**A target band gap among crystals that contain antimony**

The target is a band gap of 0.659 eV, within 0.050 eV, and the candidates are 12 crystals that contain antimony. Calculations with HSE06 in VASP 6.6.1 are run for one of them at a time. For the structures themselves we relied on a previous relaxation with r2SCAN.

The following table shows the mean atomic mass, which is known for every candidate.

```
candidate           mean atomic mass (u)
AlSb (NiAs type)                   74.37
ZnIn2SnSb4 (I-42m)                112.60
KSnSb (P6_3mc)                     93.19
Ga4In3Sb7 (R3m)                   105.41
AlGa4Sb5 (Imm2)                    91.47
Bi5Sb3 (R3m)                      176.27
Sn2Sb2Te3S2 (Cm)                  103.10
InAu2Sb3 (P3m1)                   145.67
In2SbN (P3m1)                      91.35
NbSbTe4 (Imma)                    120.84
Al6Sb3As2P (Cm)                    59.00
B3SbAsP (Cm)                       43.35
```

In earlier results for crystals that contain antimony, the mean atomic mass and the band gap mostly move in opposite directions: a higher mean atomic mass tends to come with a smaller band gap. This informs which candidate we take.

The first candidate is AlGa4Sb5, and its band gap comes out as 1.033 eV. The result exceeds the target. Next comes NbSbTe4, with a higher mean atomic mass of 120.84 u, and it gives 0.000 eV. From a linear estimate based on the last two results, the target lies at a mean atomic mass of about 102.10 u. The nearest remaining candidate, Sn2Sb2Te3S2 with 103.10 u, gives 0.280 eV. Too low. The next candidate, KSnSb, has a lower mean atomic mass of 93.19 u and gives 0.691 eV. With this crystal the target of 0.659 eV is met, and the search ends after four runs.